Density of Ga6PN5 (Cm) as a function of share of Ga replaced by Al

The question is which share of Ga replaced by Al brings the density of Ga6PN5 (Cm) to 4.494 g/cm³, within 0.100 g/cm³. It is answered by PBEsol calculations carried out with VASP. Runs are available at 0, 33.3, 50, 83.3 and 100 % and at no intermediate or further settings.

The run at 100 % is the first and gives 3.084 g/cm³.

The first run used a setting at one end of the available range, and the result was too low. Only settings on one side are therefore left, and 83.3 % was run next. It gave 3.548 g/cm³.

A straight line through the last two runs reaches the target at about 49 %. The nearest available setting is 50 %, which gives 4.435 g/cm³.

This meets the target within the tolerance. The search stops here, with three runs made in total.